# Search over strain along [11-20] under uniaxial stress for a target volume per atom in MgH2O2 (P-3m1)

The strain along [11-20] under uniaxial stress is sought at which MgH2O2 (P-3m1) has a volume per atom of 7.882 Å³ (tolerance 0.005 Å³). Runs are done with PET-OMat-S+D3(BJ) in UPET. The available settings are limited to -1, -0.5, 0, +0.5 and +1 %, and no runs are possible in between.

A first run at +1 % gives a value of 7.958 Å³. Status: the value is too high. It is known that stretching a crystal usually gives it more volume. Setting +0.5 % lies on the side this indicates, and its result is 7.933 Å³.

The last two runs, joined by a straight line, point to roughly −0.52 %. Run at −0.5 %: 7.884 Å³. This agrees with the target within tolerance, which ends the search.